Which of 9 crystals of the Cu3Au type has a Young's modulus of 45.8 GPa, within 8.0 GPa? We answer this by calculating the Young's modulus of one candidate after another with PET-OMat-S in UPET. Earlier calculations give the mean nearest-neighbour distance for every candidate, as listed in the following table.

```
candidate,mean nearest-neighbour distance (Å)
YTl3,3.3803
ZnAu3,2.8963
Fe3Ag,2.6662
CuRu3,2.6720
Co3Mo,2.5324
YPd3,2.9173
Ni3Sn,2.6327
Cu3Pd,2.6234
ScNi3,2.6172
```

The choice of candidates follows a trend from earlier results for crystals of the Cu3Au type: a larger mean nearest-neighbour distance mostly comes with a lower Young's modulus. The first candidate is Ni3Sn, with a calculated Young's modulus of 194.2 GPa. Since the result exceeds the target, the next candidate has a larger mean nearest-neighbour distance. This is ZnAu3 (2.8963 Å), which gives 49.2 GPa. The search is thus complete after two runs, with this crystal as the result.